Which biaxial strain in the (001) plane gives SrEuAl8 (Cmmm) a density of 3.535 g/cm³, to a tolerance of 0.009 g/cm³? Runs with PBE in VASP 6.6.1 settle the question. The settings open to calculation are restricted to -4.5, -3, -1.5 and 0 %.

Starting at −3 %, one obtains 3.598 g/cm³. The search has so far produced a value that is too high. Because stretching a crystal usually lowers its density, it proceeds to 0 %, where the result is 3.477 g/cm³. Drawing a straight line through the two latest results gives roughly −1.4 %. The run is made at −1.5 %, the nearest available, and returns 3.539 g/cm³. The result meets the target within the tolerance, and the search stops here, after three runs.

For reference, the runs are set out below in the order in which they were made.

| strain (%) | density (g/cm³) |
|---|---|
| −3 | 3.598 |
| 0 | 3.477 |
| −1.5 | 3.539 |